Calculations with r2SCAN+D3(BJ)-ATM in the unnamed code are used to find which of 10 crystals of space group Imm2 has a band gap of 1.269 eV to within 0.060 eV, treating one candidate at a time.

The table below lists the mean nearest-neighbour distance of each candidate, as obtained in earlier calculations.

| candidate | mean nearest-neighbour distance (Å) |
|---|---|
| Ga3Sb2P | 2.45 |
| MgZn4O5 | 1.96 |
| Zr3Ge3N8 | 1.96 |
| MgZn4S3O2 | 2.08 |
| Mg2Zn2CdO5 | 1.99 |
| W3SnS8 | 2.43 |
| Mg2Zn2SiSnO8 | 1.87 |
| ZnHg2TeS2 | 2.46 |
| Ga5SbAs4 | 2.46 |
| In5SbAs4 | 2.65 |

Earlier results for crystals of space group Imm2 show that those with a larger mean nearest-neighbour distance mostly have a smaller band gap. This guides the choice of candidates.

1. The first crystal taken up is Mg2Zn2SiSnO8, and its band gap is found to be 2.661 eV.
2. The result lies above the target. Moving to a larger mean nearest-neighbour distance, the next candidate is W3SnS8 (2.43 Å), which gives 0.000 eV.
3. A straight line through the last two results puts the target at a mean nearest-neighbour distance of about 2.16 Å. Of the remaining candidates, MgZn4S3O2 comes closest (2.08 Å), and it gives 1.357 eV.

After three runs, the search ends without a crystal at the target of 1.269 eV. The results obtained and the search rule place the expected mean nearest-neighbour distance between 2.08 Å and 2.43 Å, but no candidate that remains untested lies in that range. The nearest value was recorded for MgZn4S3O2, at 1.357 eV.